At which biaxial strain in the (0001) plane does the volume per atom of Sc2GaN3 (P-3m1) come to 10.877 Å³, within 0.030 Å³? This was determined from PBE calculations in VASP 6.6.1. Within this study, runs can be made at -2.25, -1.5, -0.75 and 0 % and at no other setting.

The first run, at -2.25 %, gives 10.560 Å³. At this stage the result was too low. It is known that stretching a crystal usually gives it more volume, so -1.5 % was chosen next, giving 10.687 Å³. Moving further in the same direction, to -0.75 %, yields 10.815 Å³. Because the previous step did not go far enough, the next run was at 0 %. It gives 10.943 Å³. Between the adjacent settings -0.75 % and 0 % the result passes through the target of 10.877 Å³, yet neither falls within the tolerance. -0.75 % gives the nearest value, 10.815 Å³. Interpolating linearly, the target would be met at about -0.39 %.

A full record of the runs, kept in the order of execution, is given in the table below.

| strain (%) | volume per atom (Å³) |
|---|---|
| -2.25 | 10.560 |
| -1.5 | 10.687 |
| -0.75 | 10.815 |
| 0 | 10.943 |